Candidates: 14 crystals that contain antimony. Target effective hole mass: 0.66 mₑ, within 0.08 mₑ. Method: r2SCAN+rVV10 in VASP, one candidate at a time.

Each candidate has a minimum direct gap from earlier calculations. These are listed below.

| candidate | structure | minimum direct gap (eV) |
|---|---|---|
| GeBiSbTe4 | Pm | 0.369 |
| Sb4Te3S3 | Cm | 0.806 |
| InBSbP | R3m | 0.827 |
| GeBi3SbS7 | P3m1 | 0.809 |
| Sn3Sb6Te11Se | Cm | 0.396 |
| Li2SbPO6 | R-3 | 3.170 |
| GeBiSb3Se7 | P3m1 | 0.314 |
| Na3SbO4 | P-43n | 2.947 |
| Al2SbAs | P3m1 | 0.748 |
| GeSb2Te2Se2 | R3m | 0.678 |
| GeSb2Te4 | R-3m | 0.427 |
| GeBiSb3Te7 | P3m1 | 0.462 |
| TiCoSb | half-Heusler | 1.927 |
| AlSb | zinc blende | 2.055 |

For crystals that contain antimony, minimum direct gap and effective hole mass tend to rise together. Earlier results show a larger minimum direct gap mostly paired with a larger effective hole mass. This steers the choice. Sn3Sb6Te11Se is calculated first. It gives 0.14 mₑ. The value lies below the target. A candidate with a larger minimum direct gap is needed. InBSbP, at 0.827 eV, gives 0.16 mₑ. The result falls short of the target. So the search moves to a larger minimum direct gap, picking TiCoSb (1.927 eV). The result is 0.71 mₑ. This is the crystal sought. The search ends after three runs.